The question here is which of 10 crystals that contain mercury has a volume per atom of 27.30 Å³, within 0.70 Å³. The volume per atom was calculated with PBEsol in VASP, for one candidate at a time.

Before the search, the mean atomic mass of each candidate was already available. It is listed below.

```
candidate     structure  mean atomic mass (u)
HgTe             P3_221                   164
Ca3Hg        Cu3Au type                    80
HgH2           I4_1/amd                    68
HgTe               P4mm                   164
Ag2HgGeSe4           C2                   101
HgTe        zinc blende                   164
HgTe             P3_121                   164
Y2HgSe4          P4/mmm                    99
Hg3Se2S            P3m1                   132
NiHg          CsCl type                   130
```

Among crystals that contain mercury, a higher mean atomic mass mostly goes with a larger volume per atom, according to earlier results. This guides which candidate to try next.

1. The search begins with Y2HgSe4. Its volume per atom is 24.31 Å³.
2. Too low a value calls for a higher mean atomic mass. The next candidate is NiHg, at 130 u, and it gives 14.85 Å³.
3. For NiHg, the value moved away from the target instead of toward it. Clearly the mean atomic mass is not the only factor, but the search goes on. Since the result is too low, we moved to a higher mean atomic mass and calculated HgTe (P3_221) (164 u), obtaining 29.94 Å³.
4. This is too high, so the next candidate should have a lower mean atomic mass. We chose Hg3Se2S, with a mean atomic mass of 132 u, which gives 27.81 Å³.

With this result, the crystal is identified after four runs.